**Finding the pressure that gives Li2TaSbO6 (R3) a target density**

This search asks which pressure gives Li2TaSbO6 (R3) a density of 6.726 g/cm³, within 0.030 g/cm³. The calculations are done with MACE-MPA-0 in MACE. Runs can be done at 0, 3, 6, 9 and 12 GPa, but not at any setting in between or beyond.

The search begins at 0 GPa, with a result of 6.321 g/cm³. The current result is too low. Given that pressure raises the density, the setting 6 GPa is the sensible next step, and it yields 6.611 g/cm³. A linear estimate from the last two runs points to about 8.4 GPa. We use 9 GPa, the nearest setting we can run, and obtain 6.739 g/cm³. This lies within the tolerance, and we stop here after three runs.

All runs from this study are collected in the following table, from first to last.

```
pressure (GPa)  density (g/cm³)
0                         6.321
6                         6.611
9                         6.739
```